Using VASP 6.6.1 with PBEsol, we determine the share of Tl replaced by Zn at which the volume per atom of LaTl (CsCl type) comes to 25.06 Å³, allowing a tolerance of 0.20 Å³. Runs are limited to 0, 33.3, 66.7 and 100 %, and no intermediate settings are available.

We begin at 33.3 %, which gives 28.65 Å³.

The value exceeds the target. Since one run alone does not indicate the direction, we try 100 % next and obtain 25.09 Å³.

The deviation from the target is now within the tolerance. In all, two runs were made.